# A search through crystals of space group Pmn2_1 for a wanted minimum direct gap

Which of 13 crystals of space group Pmn2_1 has a minimum direct gap of 2.911 eV, within 0.200 eV? To answer this, the minimum direct gap was calculated one candidate at a time using PBEsol in the unnamed plane-wave code. Earlier calculations provide the formation energy of all the candidates, and these values are collected in the following table.

| candidate | formation energy (eV/atom) |
|---|---|
| HfWO5 | -2.65 |
| ZnAg2SiS4 | -0.51 |
| AgBiPCl | -0.22 |
| CsRbPb2Br6 | -1.41 |
| LuTaO4 | -3.13 |
| BaCaH4 | -0.54 |
| GaAlSb2 | -0.11 |
| FeAsI | -0.12 |
| GaAlP2 | -0.49 |
| CaSO4 | -2.28 |
| ZnCu2SiS4 | -0.60 |
| ZnAu2SiS4 | -0.37 |
| Zn2SeS | -0.74 |

For crystals of space group Pmn2_1, earlier results indicate that a higher formation energy usually goes together with a smaller minimum direct gap. This helped in deciding which candidate to try.

1. The first calculation was done for ZnAg2SiS4, and the result is 1.326 eV.
2. Because the last result is too low, Zn2SeS was taken next, as its formation energy of -0.74 eV/atom is lower, and the calculation gives 1.528 eV.
3. From a linear estimate based on the last two results, the target lies at a formation energy of about -2.31 eV/atom. I therefore chose CaSO4, the nearest remaining candidate with -2.28 eV/atom, which gives 6.287 eV.
4. Drawing a straight line through the last two results, the target would be reached at a formation energy of about -1.19 eV/atom, so the nearest remaining candidate, CsRbPb2Br6 (-1.41 eV/atom), was calculated next and gives 2.817 eV.

This meets the target of 2.911 eV within the tolerance, so the search ends with this crystal after four runs.